We want the strain along [11-20] under uniaxial stress at which the band gap of Zn3Be2SeS4 (R3m) comes to 3.34 eV, give or take 0.01 eV, and we are finding it with r2SCAN in VASP 6.6.1. For the geometry, we relied on structures relaxed earlier with PBEsol. For now, the set of settings we can run is limited to 0, +0.8, +1.6 and +2.4 %.

Starting from 0 %, we get 3.38 eV.

A value that is too high from the very end of the range narrows things down to one side. Our next run therefore used +0.8 %, and it returned 3.34 eV. With that inside the tolerance, we can stop. The search used two runs altogether.